The aim is to find the pressure that brings the density of Ge2As2Te5 (P-3m1) to 6.9 g/cm³, to within 0.1 g/cm³. Each run is a calculation with rev-vdW-DF2 in VASP 6.6.1. Calculations are available only at 0, 1.5, 3 and 6 GPa.

The calculation at 0 GPa, the first in the series, gives 6.2 g/cm³. So far the value is too low. It is known that pressure raises the density, and this points to 3 GPa as the next setting. The calculation there gives 6.6 g/cm³.

A straight line through the last two runs reaches the target at about 5.3 GPa. The nearest available setting is 6 GPa, which gives 6.9 g/cm³. The result is within the tolerance, and with that the search is complete after three runs.